Biaxial strain in the (0001) plane needed for a target minimum direct gap in W4Se3S5 (P3m1)

The question is which biaxial strain in the (0001) plane brings the minimum direct gap of W4Se3S5 (P3m1) to 1.017 eV, within 0.010 eV. It is answered with PBE+D3(BJ) in VASP 6.6.1. The data set covers -1.5, -1, -0.5 and 0 % and no other settings.

The first run, at -1.5 %, gives 1.183 eV. The first run used a setting at one end of the range. Its result was too high. Only settings on one side are left. The next run uses -1 % and gives 1.097 eV.

By a straight line through the last two points, the target lies at about -0.53 %. Nearest setting: -0.5 %. Result: 1.015 eV. The result is within the tolerance, so no further run is needed.